Finding the biaxial strain in the (001) plane at which Ba4SrZr5O15 (Cmmm) reaches a set density

This search looks for the biaxial strain in the (001) plane at which the density of Ba4SrZr5O15 (Cmmm) equals 5.72 g/cm³ within 0.01 g/cm³. Each run is a PBE calculation in the unnamed code. Only the following settings can be used for a run: 0, +0.75, +1.5 and +2.25 %.

I start at +0.75 %, which gives 5.84 g/cm³.

The value so far is too high. Since stretching a crystal usually lowers its density, I moved to +1.5 %, which gave 5.78 g/cm³.

The straight line through the last two results crosses the target at about +2.25 %. At the nearest setting, +2.25 %, I get 5.71 g/cm³.

That is within the tolerance, so the search stops here.